Search over thickness of a film with (10-10) faces for a chosen band gap of GaAs (wurtzite)

HSE06@PBE calculations in GPAW are used to find the thickness of a film with (10-10) faces at which GaAs (wurtzite) has a band gap of 1.50 eV, to within 0.05 eV. All geometries come from a prior relaxation with PBEsol. Calculations can be done at 3.5, 6.9, 10.4 and 13.9 Å only.

At 6.9 Å the calculation gives 1.70 eV. This is too high, but one point gives no direction. Trying 13.9 Å, which gives 1.47 eV. This is within the tolerance, so the search ends.